**Which strain along [11-20] under uniaxial stress gives GaInN2 (P3m1) the wanted volume per atom**

This search looks for the strain along [11-20] under uniaxial stress at which the volume per atom of GaInN2 (P3m1) comes to 13.37 Å³, within 0.01 Å³, using PBEsol in VASP. For this question, the workflow performs runs at -1.5, -1, -0.5 and 0 % and at no intermediate setting.

A first run at 0 % returns 13.40 Å³. The current result is too high, and stretching a crystal usually gives it more volume. The next run therefore uses −0.5 % and yields 13.37 Å³. This value falls within the tolerance, and the search concludes.